# Crystals that contain indium: looking for a chosen elastic constant C44

Among 8 crystals that contain indium, we want one whose elastic constant C44 comes to 42.72 GPa, within 1.00 GPa. Calculations run one candidate at a time with PBE+D3 in SIESTA.

Below is the volume per atom of each candidate, as found in earlier calculations.

```json
[
  {"candidate": "InSb", "structure": "zinc blende", "volume per atom (Å³)": 36.01},
  {"candidate": "GaInSe2", "structure": "R3m", "volume per atom (Å³)": 27.73},
  {"candidate": "LiInTe2", "structure": "I-42d", "volume per atom (Å³)": 32.89},
  {"candidate": "In4As3P", "structure": "P-43m", "volume per atom (Å³)": 28.43},
  {"candidate": "In5AsP4", "structure": "I-4", "volume per atom (Å³)": 26.82},
  {"candidate": "InAs", "structure": "zinc blende", "volume per atom (Å³)": 29.44},
  {"candidate": "AlIn2N3", "structure": "I-4m2", "volume per atom (Å³)": 14.01},
  {"candidate": "InP", "structure": "zinc blende", "volume per atom (Å³)": 26.22}
]
```

Earlier results for crystals that contain indium show that those with a larger volume per atom mostly have a lower elastic constant C44, which helps choose where to look next.

The search begins with In5AsP4. Its elastic constant C44 is 39.71 GPa. That is too low, so a crystal with a smaller volume per atom is next: InP, whose volume per atom is 26.22 Å³. It gives 41.05 GPa. Too low a value calls for a smaller volume per atom. The candidate AlIn2N3, with 14.01 Å³, is calculated next and gives 86.86 GPa. We are closing this search with no hit. Judging by the results so far and the rule we searched by, the volume per atom of the wanted crystal should lie between 14.01 Å³ and 26.22 Å³. None of the untried candidates has a volume per atom in that interval. The closest was InP, with 41.05 GPa.